**Which of the crystals that contain lead has the wanted Debye temperature**

The target is a Debye temperature of 200.46 K, with a tolerance of 10.00 K, among 12 crystals that contain lead. Each candidate is calculated separately with PBE in GPAW.

The table below gives the known mean atomic mass of each candidate.

| candidate | structure | mean atomic mass (u) |
|---|---|---|
| YPbPS | P4/mmm | 89.78 |
| BaPbF4 | R-3m | 70.09 |
| Cd3PbSe4 | Pm-3m | 107.54 |
| NaPb3 | Cu3Au type | 161.15 |
| Mg2PbO4 | spinel | 45.69 |
| Ba2TiPbO6 | P4mm | 62.57 |
| Pb2TeS | P4/mmm | 143.51 |
| ZrHfPb2O6 | R3m | 78.01 |
| PbZrO3 | cubic perovskite | 69.28 |
| BaSrPb6 | Fm-3m | 183.52 |
| GePbSe2 | P4/mmm | 109.44 |
| CaTi2PbO6 | Pmm2 | 43.90 |

Earlier results for crystals that contain lead show that those with a higher mean atomic mass mostly have a lower Debye temperature. That guides the choice of the next candidate.

1. The first candidate is NaPb3, with a Debye temperature of 123.20 K.
2. Too low. The next candidate is Pb2TeS, whose mean atomic mass is lower at 143.51 u, and it gives 194.41 K.

This is close enough to 200.46 K, and the search ends here after two runs.